Using the unnamed code with r2SCAN, a series of runs for C (diamond) was made to locate the biaxial strain in the plane normal to [111] that gives a pressure of -10.44 GPa to within 0.80 GPa. At +0.42, +0.83, +1.25, +1.67, +2.08 and +2.5 %, and at no other setting, runs could be performed.

At +2.5 %, the initial value is -19.08 GPa. Because stretching a crystal lowers the pressure in it, a result that is too low points to +1.25 % as the next setting. That run gives -10.11 GPa. That is close enough to -10.44 GPa, and the search concludes after two runs. Between the runs, interpolation gives about +1.296 % as the setting for exactly -10.44 GPa.